Search among crystals of space group I-4m2 for a crystal with a given maximum atomic spin moment

Calculations with PBEsol in GPAW were run on one candidate at a time to find which of 11 crystals of space group I-4m2 had a maximum atomic spin moment of 2.79 μB, within 0.10 μB.

For each candidate, volume per atom was available from earlier calculations and is shown here.

| candidate | volume per atom (Å³) |
|---|---|
| TaMnC | 11.932 |
| RbZrFeAs2 | 25.293 |
| NbMnC | 12.025 |
| SrMnNiAs2 | 18.565 |
| HfVO4 | 12.380 |
| Ni2PdPt | 12.780 |
| KLiMnS2 | 20.894 |
| BaNbMnBi2 | 27.006 |
| HfVCoSi2 | 14.227 |
| RbMn2AsSe | 27.025 |
| MnFeNi2 | 11.252 |

For crystals of space group I-4m2, earlier results indicated that maximum atomic spin moment mostly rose with volume per atom, with a larger volume per atom giving a larger maximum atomic spin moment. Candidates were chosen accordingly.

Starting with TaMnC, the result was 2.09 μB.

Being too low, the value called for a crystal with a larger volume per atom. HfVCoSi2, at 14.227 Å³, was chosen and gave 0.81 μB.

The result for HfVCoSi2 moved away from the target, against the rule of thumb, so volume per atom was not all that counted. The search continued. Since the last result fell short of the target, RbZrFeAs2 was tried next, as its volume per atom of 25.293 Å³ was larger. It gave 2.73 μB.

This crystal was accepted as the one sought, which ended the search.